## Worked solution: matching the lattice parameter a of Li3SeS2 (P4/mmm) by choice of pressure

The task is to find the pressure that brings the lattice parameter a of Li3SeS2 (P4/mmm) to 2.721 Å within 0.010 Å. I use PBEsol in CP2K 2026.2 for each run. Only the following settings can be computed: 0, 5, 10, 15 and 20 GPa.

At 0 GPa I obtain 2.920 Å. With the value too high, I use the fact that pressure usually shortens the lattice parameters and pick 5 GPa next. This gives 2.848 Å. The straight line through the last two runs crosses the target at about 13.8 GPa. I therefore calculate at 15 GPa, the nearest setting, which yields 2.753 Å. I draw a straight line through the last two results. It meets the target near 18.4 GPa, so I run at 20 GPa, the closest setting, and get 2.718 Å. This satisfies the tolerance, so no further run is needed.